## Searching among crystals of space group Pm-3m that contain antimony for a given Debye temperature

The question is which of 11 crystals of space group Pm-3m that contain antimony reaches a Debye temperature of 273 K, within 8 K. We answer it by calculating one candidate after the other with PET-OMAD-S in UPET. The mean nearest-neighbour distance of each candidate is known from earlier calculations and is listed below.

| candidate | mean nearest-neighbour distance (Å) |
|---|---|
| Ca3SbN | 2.5998 |
| Sc4SbAs3 | 2.7626 |
| Sc4BiSb3 | 2.9180 |
| Sc4Sb3P | 2.8422 |
| Y4SbP3 | 2.8761 |
| Sb | 3.0611 |
| Y3ScSb4 | 3.0256 |
| YSc3Sb4 | 2.9484 |
| La4SbP3 | 3.0647 |
| Sn4SbAs3 | 2.9071 |
| Sc4SbP3 | 2.7045 |

A useful guide comes from earlier results for crystals of space group Pm-3m that contain antimony. Those with a larger mean nearest-neighbour distance mostly have a lower Debye temperature, so we pick candidates with this in mind.

Starting with Y4SbP3, we obtain 367 K.

Too high, then, and so the next candidate should have a larger mean nearest-neighbour distance. We take Sb (3.0611 Å) and find 226 K.

The last two results, joined by a straight line, reach the target at a mean nearest-neighbour distance of roughly 2.9994 Å. Y3ScSb4, with 3.0256 Å, is the nearest candidate left, and its result is 262 K.

The value lies below the target. Moving to a smaller mean nearest-neighbour distance, we calculate YSc3Sb4, whose mean nearest-neighbour distance is 2.9484 Å, and get 279 K.

This value is within the tolerance, so this crystal is the one we wanted.